A target density of 14.275 g/cm³ for TaC (rock salt), within 0.200 g/cm³, is approached by varying the share of C replaced by Si, with each run computed using PET-OMat-S in UPET. The search was confined to the discrete settings 0, 25, 50, 87.5 and 100 %.

The search is started at 100 %, where 10.140 g/cm³ is obtained. The value from the first run at an extreme setting was found to be too low, which left settings on one side only. 50 % was taken next and gave 11.814 g/cm³. Proceeding further in the same direction, a calculation at 25 % is performed and gives 12.908 g/cm³. The direction is confirmed but the distance is too short, so the next run is placed at 0 %. It results in 14.277 g/cm³. The result falls within the tolerance, and the search was terminated at this point.